### Tuning the biaxial strain in the (11-20) plane to reach a chosen in-plane stress for In2AsP (R3m)

For In2AsP (R3m), the question was which biaxial strain in the (11-20) plane would bring the in-plane stress to -2.50 GPa, within 0.30 GPa. Runs with MACE-MPA-0 in MACE were made to settle it. Runs could be carried out only at -2.4, -1.2, +1.2 and +2.4 %, so the search was restricted to these settings.

We began at -1.2 % and obtained -1.30 GPa. The result so far was too high. Since more stretching needs more tensile stress, the next run used -2.4 %, which gave -2.61 GPa. The result was close enough to -2.50 GPa, within the tolerance, and the search stopped here.